Calculations with PBEsol, run in VASP 6.6.1, can tell us at which biaxial strain in the (001) plane the mean nearest-neighbour distance of TaVO5 (Pnma) comes to 1.758 Å, within a tolerance of 0.001 Å. Only the following settings can be computed: -3.6, -2.4, -1.2 and 0 %.

The first run, at -2.4 %, gives 1.755 Å.

The value so far is too low. Since stretching a crystal usually moves its atoms apart, the next setting to try is 0 %, on the side this points to. It gives 1.762 Å.

If the result changed in a straight line, the target would lie at about -1.4 %. The run at -1.2 %, the nearest available setting, gives 1.758 Å.

The target of 1.758 Å has now been reached closely enough, and the search finishes after three runs.